Determination of the share of Bi replaced by Sb at which CuBiS2 (Pnma) attains a target lattice parameter a

The question addressed was at which share of Bi replaced by Sb the lattice parameter a of CuBiS2 (Pnma) attains 6.1082 Å, within 0.0070 Å. It was answered by r2SCAN calculations performed with the unnamed code. Calculations can be performed only at the following settings: 0, 25, 50, 75 and 100 %.

A first calculation was made at 25 %, yielding 6.1798 Å. With the value above the target and only one run available, a second point was required. At 50 %, 6.1421 Å was obtained.

A straight line through the last two runs reaches the target at about 72 %. The nearest available setting, 75 %, was used next and gave 6.1113 Å. The tolerance is met, and the search is concluded with three runs in total.